# Finding a target mean nearest-neighbour distance among crystals of space group P6_3/mmc

Which of 10 crystals of space group P6_3/mmc has a mean nearest-neighbour distance of 2.620 Å, within 0.030 Å? We calculate the mean nearest-neighbour distance with PET-OMat-S in UPET 0.3.1, one candidate at a time. The following list shows the mean atomic mass, known for all candidates.

```
candidate,mean atomic mass (u)
InNiCu,79.02
Ba3BiN,127.00
SnTe,123.16
Zr3C2,59.54
Nb2FeCo3,69.74
YNbN2,52.46
Ba3NaN,89.80
CaCuAs,59.52
MnAgO2,48.70
Ta3AlC2,98.98
```

Earlier results on crystals of space group P6_3/mmc guide the selection. Where the mean atomic mass is higher, the mean nearest-neighbour distance is mostly larger as well. The candidate Ba3NaN goes first and gives 3.058 Å. That is too high, so the next candidate has a lower mean atomic mass: YNbN2, at 52.46 u. It gives 2.290 Å. By a straight line through the last two results, the target lies near a mean atomic mass of 68.50 u. Closest among those left is Nb2FeCo3 with 69.74 u, and it gives 2.508 Å. A straight line through the last two results puts the target at a mean atomic mass of about 78.62 u. Of the remaining candidates, InNiCu comes closest (79.02 u) and gives 2.565 Å. No candidate is left to try in the range that matters. The rule guiding the search, together with the results so far, puts the mean atomic mass of the wanted crystal between 79.02 u and 89.80 u. The closest value so far is 2.565 Å, for InNiCu. The search ends here.